Which of the crystals that contain silicon has the wanted Young's modulus

This section describes a search among 10 crystals that contain silicon for a Young's modulus of 284.42 GPa, allowing 9.00 GPa. Candidates are calculated one at a time with PBEsol in VASP 6.6.1. As a starting point, earlier calculations supply the volume per atom of each candidate, summarised below.

```
candidate           volume per atom (Å³)
Ti4AlSiN2 (P-6m2)                  12.46
SrAu2Si2 (I4/mmm)                  19.39
Si7GeC8 (F-43m)                    10.54
TiSiPb2O6 (P4/mmm)                 11.17
SiGeSnO6 (P1)                      14.40
CoSi (C2/m)                        10.60
MgSiN2 (R3m)                       10.85
Si5C (Imm2)                        16.21
MnSi (CsCl type)                   10.60
SiGe2Pb (Pmm2)                     25.98
```

Earlier results for crystals that contain silicon show that those with a larger volume per atom mostly have a lower Young's modulus. We use this to guide the choice among the candidates.

Our first calculation is for Si7GeC8, and the result is 425.90 GPa. Since the value is too high, we choose Si5C, which has a larger volume per atom of 16.21 Å³. The calculation yields 183.89 GPa. A linear estimate based on the last two points places the target at a volume per atom of roughly 13.85 Å³. We therefore calculate SiGeSnO6, whose volume per atom of 14.40 Å³ is closest, and obtain 44.03 GPa. For SiGeSnO6 the value has moved the wrong way, although the volume per atom suggested otherwise. This is a reminder that the volume per atom is only a rough guide, and the search continues. We are below the target, so a crystal with a smaller volume per atom comes next. For CoSi, with 10.60 Å³, the value is 289.58 GPa. This is close enough to the target of 284.42 GPa, so this is the crystal we set out to find.